Target: a band gap of 0.869 eV for Mo4Se7S (Pm), within 0.010 eV. The setting varied is biaxial strain in the (001) plane, and the band gap is calculated with r2SCAN using GPAW 26.7.0. Before these calculations, all structures were relaxed using rev-vdW-DF2. Runs are available only at -1.5, -0.75, 0, +0.75 and +1.5 %.

Starting at 0 % yields 0.922 eV. Too high. With only one point the direction is unclear, so +0.75 % was tried next, giving 0.873 eV. Since this is within tolerance, the search ends after two runs.